Using pressure to adjust the volume per atom of Mn3CdTe4 (P-3m1)

The question is this. At which pressure does the volume per atom of Mn3CdTe4 (P-3m1) reach 22.4 Å³, within 0.1 Å³? We answer it with calculations using optB86b-vdW in VASP. The choice is restricted. Runs are possible at 0, 1.5, 3, 4.5 and 6 GPa, and not at values in between.

The first run, at 0 GPa, gives 24.3 Å³.

Here the result is too high. Since pressure lowers the volume per atom, we can tell where to look rather than guess. The next run uses 3 GPa, and it yields 23.0 Å³.

From the last two points, a straight line predicts the target at roughly 4.4 GPa. At 4.5 GPa, the nearest available setting, we get 22.4 Å³.

That value is near enough to the target, so we stop after three runs.